The aim is to find a crystal among 9 sheets that contain selenium whose electron affinity is 5.115 eV, accurate to 0.070 eV. Candidates are run one at a time with PBEsol in GPAW. Before these calculations, all structures had been relaxed using PBE.

The band gap of each candidate is already known from earlier calculations and is listed below.

| candidate | band gap (eV) |
|---|---|
| BiSb3Se6 | 0.5 |
| As2Se2S | 2.0 |
| As4SeS5 | 2.2 |
| SnBiSbSe4 | 0.5 |
| BiSbSe3 | 0.5 |
| Ge6Pb2Se5S3 | 0.9 |
| Ge6Sn2Se5S3 | 1.0 |
| Zr2Hf2Se3S5 | 0.7 |
| GaSb3Te4Se2 | 0.6 |

Previous results for sheets that contain selenium point to a trend: a larger band gap mostly comes with a smaller electron affinity. The search follows this trend. The search begins with Ge6Sn2Se5S3, giving 3.793 eV. Too low, then, so we look for a smaller band gap and pick BiSb3Se6 (0.5 eV). The result is 5.117 eV. The result meets the target of 5.115 eV, so this is the crystal we wanted.